We look for the crystal among 11 crystals that contain hafnium whose Young's modulus is 363.1 GPa, within 10.0 GPa, and calculate the Young's modulus of one candidate at a time with PET-OMAD-S in UPET.

The following table reports the formation energy of each candidate as known from earlier calculations.

| candidate | structure | formation energy (eV/atom) |
|---|---|---|
| HfTiGe2 | R-3m | −0.597 |
| HfMoSi4 | Cmme | −0.496 |
| ZrHf3Si4 | Pm | −0.930 |
| HfTi3C4 | Pm-3m | −0.894 |
| HfZnCu2Se4 | I-4 | −0.578 |
| Hf3CN | R3m | −1.248 |
| HfMoSi | P3m1 | −0.093 |
| ZrHfN2 | P-6m2 | −1.927 |
| HfTi2NbSi4 | Pmmm | −0.532 |
| HfTaCN | P4/mmm | −1.276 |
| HfTi2C3 | I4/mmm | −0.904 |

Earlier results indicate that, within crystals that contain hafnium, the Young's modulus is mostly lower where the formation energy is higher. This trend guides the selection.

First in line is HfZnCu2Se4, with a calculated Young's modulus of 44.5 GPa.

That is too low, so the next candidate has a lower formation energy: ZrHfN2, at −1.927 eV/atom. It gives 369.8 GPa.

This matches the target of 363.1 GPa, and the search stops after two runs.